The goal is to find, among 10 crystals that contain antimony, one with a maximum zone-centre phonon frequency without LO shift of 340 cm⁻¹ ± 6 cm⁻¹. Each candidate is calculated with GFN1-xTB in tblite. For all candidates, the mean atomic mass is known in advance:

| candidate | mean atomic mass (u) |
|---|---|
| In4SbAs3 (P-43m) | 100.7 |
| Ga8SbP7 (Cm) | 56.0 |
| In4SbAs2P (P-42m) | 95.2 |
| Al2Ga5SbAs6 (R3m) | 69.6 |
| AlGa3SbAs3 (Amm2) | 72.8 |
| Al2Ga2SbAs3 (Pm) | 67.5 |
| Ga6SbAsP4 (Cm) | 61.6 |
| In6SbAsP4 (Cm) | 84.1 |
| Al6SbAsP4 (Cm) | 40.2 |
| Ir7Sb (Fm-3m) | 183.4 |

Previous results for crystals that contain antimony show mean atomic mass and maximum zone-centre phonon frequency without LO shift moving in opposite directions in most cases, with a higher mean atomic mass usually paired with a lower maximum zone-centre phonon frequency without LO shift. This guides the selection. For Al2Ga5SbAs6, the first candidate, the calculated maximum zone-centre phonon frequency without LO shift is 381 cm⁻¹. The result is above the target. We move to a higher mean atomic mass and try In4SbAs2P (95.2 u), which gives 318 cm⁻¹. The last two results, on a straight line, reach the target at a mean atomic mass of about 86.3 u. We take In6SbAsP4 (84.1 u), the nearest remaining, and get 339 cm⁻¹. This crystal matches the target of 340 cm⁻¹, and the search ends after three runs.